The question is at which biaxial strain in the (001) plane the volume per atom of Si2GeN4 (Imma) reaches 9.172 Å³, within 0.020 Å³. This can be answered with calculations using PBE in the unnamed code. Only the following settings can be run: -0.8, 0, +0.8 and +1.6 %.

Starting at 0 %, the calculation gives 9.029 Å³. The value so far is too low. Since stretching a crystal usually gives it more volume, the next setting to try is +1.6 %, which gives 9.213 Å³.

The target lies between the results at 0 % and +1.6 %, so the next run is at +0.8 %, between the two. It gives 9.121 Å³. The neighbouring settings +0.8 % and +1.6 % give results on either side of 9.172 Å³, but both miss the tolerance, and there is nothing in between to try. The better of the two is +1.6 %, with 9.213 Å³. Linear interpolation between them suggests the target would be reached at about +1.24 %.